# Matching a required maximum zone-centre phonon frequency without LO shift among crystals of two elements

Which of 11 crystals of two elements has a maximum zone-centre phonon frequency without LO shift of 57 cm⁻¹, within 9 cm⁻¹? The maximum zone-centre phonon frequency without LO shift is calculated with MACE-MPA-0 in MACE 0.3.16, one candidate at a time.

The mean nearest-neighbour distance of each candidate is known from earlier calculations and is listed below.

| candidate | structure | mean nearest-neighbour distance (Å) |
|---|---|---|
| RuW | WC type | 2.749 |
| Al5Ru | Amm2 | 2.658 |
| W6Mo | C2/m | 2.744 |
| RbI | CsCl type | 3.883 |
| InFe5 | Cmmm | 2.489 |
| AlRh2 | I4/mmm | 2.551 |
| LiAl7 | P-6m2 | 2.839 |
| Al3Ir2 | P-3m1 | 2.524 |
| Fe3Pd2 | R-3m | 2.622 |
| NbC | zinc blende | 2.095 |
| Ba3P | P6_3/mcm | 3.138 |

Earlier results for crystals of two elements show that those with a larger mean nearest-neighbour distance mostly have a lower maximum zone-centre phonon frequency without LO shift. This guides the choice among the candidates.

1. Starting with Fe3Pd2, the result is 218 cm⁻¹.
2. The result is too high. A crystal with a larger mean nearest-neighbour distance follows, Ba3P at 3.138 Å, and gives 234 cm⁻¹.
3. Against the rule of thumb, Ba3P moved the result away from the target. The mean nearest-neighbour distance alone does not decide the outcome. To lower the result, a crystal with a larger mean nearest-neighbour distance is taken: RbI (3.883 Å). Its result is 56 cm⁻¹.

Its result meets the target of 57 cm⁻¹ within the tolerance, and the search among the crystals ends.